Locating a required minimum direct gap among crystals of four elements

The question is which of 14 crystals of four elements has a minimum direct gap of 3.01 eV, within 0.20 eV. The minimum direct gap is calculated for one candidate at a time with PBE0 in VASP. The crystal structures had been relaxed with PBEsol beforehand.

Values of mean atomic mass, already available for each candidate, are as follows.

```
candidate	mean atomic mass (u)
La3Ti2N3O4 (I-4m2)	52
Na2HgGeO4 (Pmm2)	48
Sr2ZrHfO6 (I4/m)	54
KLaHf2O6 (P4/mmm)	63
GaInSbP (R3m)	84
Mg4HfSiO8 (F-43m)	31
ZrHfSi2O8 (I-4m2)	38
TiSnPb2O6 (Amm2)	68
MgHgTeSe (Pmm2)	108
RbLi2BiI6 (Fm-3m)	107
Rb6CuAuO2 (P-6m2)	81
YGa2InO6 (P-3m1)	44
KLaTi2O6 (Amm2)	37
CaTi2PbO6 (I-42m)	44
```

For crystals of four elements, the minimum direct gap is mostly smaller where the mean atomic mass is higher, according to earlier results. This relation informs the selection.

1. The first calculation concerns Mg4HfSiO8. Its minimum direct gap comes out at 6.91 eV.
2. Since the value exceeds the target, the next candidate should have a higher mean atomic mass. The calculation for Rb6CuAuO2, whose mean atomic mass is 81 u, gives 2.81 eV.

This lies within the tolerance, and the crystal is accordingly the one being looked for.